The biaxial strain in the (0001) plane is sought at which SnS2 (CdI2 type) has an elastic constant C11 of 143 GPa, to within 2 GPa. The elastic constant C11 is calculated with PBE+D3(BJ) using Quantum ESPRESSO. Calculations are available only at the following settings: -2, -1, 0, +1 and +2 %.

The search starts at 0 %, with a result of 126 GPa. Being too low, and with the direction not yet known from one run, the result calls for a second run at +2 %. This gives 111 GPa. The linear estimate from the last two runs is about -2.3 %. The run is made at -2 %, the nearest available setting, and gives 144 GPa. The result agrees with the target of 143 GPa within the tolerance, so no further runs were made.